The task: find the strain along [1-100] under uniaxial stress that gives Li3N (P6_3/mmc) a longitudinal speed of sound of 8.96 km/s, within 0.03 km/s. We calculate with PBEsol in Quantum ESPRESSO. The runs exist for -3, -1.5, 0, +1.5 and +3 %, and for no other settings.

The search starts at 0 %, with a result of 8.78 km/s. This is below the target. We do not yet know the direction, so a second run at +3 % follows. It yields 8.34 km/s. Fit a straight line to the last two points. It predicts the target at about -1.2 %. At -1.5 %, the nearest setting, we obtain 8.89 km/s. One step more in the same direction: -3 %. The result is 8.98 km/s. This is close enough. We end the search here.